The biaxial strain in the (10-10) plane at which GaS (R-3m) reaches a given minimum direct gap

The task is to find the biaxial strain in the (10-10) plane at which GaS (R-3m) has a minimum direct gap of 2.707 eV, within 0.004 eV. The runs use MN12-SX in VASP 6.6.1. The geometries come from an earlier relaxation with HSE06+D3. The calculations can be done at -2, -1, 0, +1 and +2 % and at no other setting.

A first calculation at 0 % yields 2.640 eV. A second run is needed to find the direction, since the value is too low. At +2 % it gives 2.591 eV. The last two runs define a straight line. It hits the target near −2.7 %. The run at −2 %, the nearest setting, gives 2.709 eV. That meets the tolerance, and the search stops after three runs.

The table lists all runs described above, in the order they were made.

```
strain (%)  minimum direct gap (eV)
0                             2.640
2                             2.591
−2                            2.709
```